**Finding the right pressure for the lattice parameter a of ZrSiS4 (I4_1/amd)**

The aim was a lattice parameter a of 8.1021 Å for ZrSiS4 (I4_1/amd), within 0.0070 Å, by adjusting the pressure. All runs were PBEsol calculations in VASP. I should mention that I'm limited to 0, 1, 2 and 4 GPa, and runs at any other setting aren't possible.

Starting at 0 GPa, I obtained 8.2418 Å.

Because pressure usually shortens the lattice parameters, a value that is too high tells you which side of the range to search. I therefore went to 2 GPa and got 8.1665 Å.

A linear estimate from the last two points puts the target at roughly 3.7 GPa, so the next run was at 4 GPa, the closest available setting, giving 8.1007 Å.

That falls within the tolerance, so no further runs were needed.